Out of 15 films that contain gallium, which one has a band gap of 2.3 eV (within 0.1 eV)? To find out, we calculated the band gap for the candidates one after the other, using PBEsol in Quantum ESPRESSO.

The table below lists the mean nearest-neighbour distance of each candidate, taken from earlier calculations.

| candidate | crystal structure | film | mean nearest-neighbour distance (Å) |
|---|---|---|---|
| Hf2GaSi(100) | Pmn2_1 | 5.6 Å | 2.60 |
| Ga2InN3(100) | Cmc2_1 | 14.9 Å | 1.95 |
| AlGaO3(110) | C2/m | 5.8 Å | 1.80 |
| MnGaCo2(110) | Heusler | 4.0 Å | 2.41 |
| GaAlN2(001) | – | 8 Å, Al at the surface | 2.03 |
| NbGaO4(001) | C2/m | 6.3 Å | 1.88 |
| Al3GaInAs5(100) | Imm2 | 8.1 Å | 2.46 |
| Ta2GaC(11-20) | P6_3/mmc | 7.7 Å | 2.27 |
| ScGaN2(010) | Pmc2_1 | 5.9 Å | 1.98 |
| Ti2Ga(10-10) | P6_3/mmc | 3.9 Å | 2.58 |
| Al5Ga3B2N10(11-20) | – | 8 Å, B at the surface | 1.73 |
| Al2GaN3(100) | Cmc2_1 | 9.4 Å | 1.85 |
| AlGa3In2N6(10-10) | P31m | 9.9 Å | 1.93 |
| AlGa5N6(10-10) | P31m | 14.3 Å | 1.90 |
| GaTlAsP(11-20) | P3m1 | 4.1 Å | 2.39 |

Among films that contain gallium, earlier results show that a smaller band gap is mostly found where the mean nearest-neighbour distance is larger. This guided our choice. We started with Hf2GaSi(100), which gives 0.0 eV. The result is too low. GaAlN2(001), with a mean nearest-neighbour distance of 2.03 Å, is a candidate with a smaller mean nearest-neighbour distance, and it gives 2.2 eV. That is close enough, so this is the one.